# Pressure that gives SiSnSbN (P3m1) the wanted volume per atom

The goal is a volume per atom of 23.607 Å³ for SiSnSbN (P3m1), within 0.200 Å³. The setting varied is the pressure. Calculations use rev-vdW-DF2 in VASP 6.6.1. The available settings are limited to 0, 2, 4 and 6 GPa.

A first calculation is made at 0 GPa. It returns 25.284 Å³. The current value is too high. It is known that pressure lowers the volume per atom. The search therefore moves to 4 GPa, which gives 22.537 Å³. A linear estimate from the last two runs puts the target near 2.4 GPa. The closest setting that can be used is 2 GPa. It gives 23.605 Å³. The result matches the target of 23.607 Å³ within the tolerance. No further runs are needed.